Finding the pressure at which La2ScInO6 (P2_1/c) reaches a chosen lattice parameter a

Calculations with PET-OMAD-S in UPET 0.3.1 are used to find out which pressure brings the lattice parameter a of La2ScInO6 (P2_1/c) to 8.02 Å, to within 0.01 Å. Only a fixed set of settings is available for the runs, namely 0, 3, 6 and 9 GPa.

Starting at 0 GPa, the calculated value is 8.18 Å. Because pressure usually shortens the lattice parameters, and the value at this point is too high, it makes sense to move to 3 GPa. This run gave 8.12 Å.

The last two results suggest, using a straight line, that the target lies at about 8.0 GPa. The run at 9 GPa, the nearest available setting, gives 8.02 Å. The result is within the tolerance, so the search is complete after three runs.

For reference, the runs described so far are summarised below in the order in which they were done.

| pressure (GPa) | a (Å) |
|---|---|
| 0 | 8.18 |
| 3 | 8.12 |
| 9 | 8.02 |